I looked for the thickness of a film with (100) faces at which the mean nearest-neighbour distance of AlInAsP (Pmn2_1) comes to 2.4085 Å, within 0.0010 Å, using r2SCAN in VASP 6.6.1. Settings other than 4.1, 6.1, 8.2 and 10.2 Å cannot be run.

At 10.2 Å, the first run gives 2.4141 Å. With the first run at the limit of the range giving a value that was too high, every remaining setting lies on one side of it. Next in line was 8.2 Å, which gave 2.4114 Å. The last step went the right way but not far enough, so the next run is at 6.1 Å, further on. It gives 2.4084 Å. That is within the tolerance of the target, so the search ends here.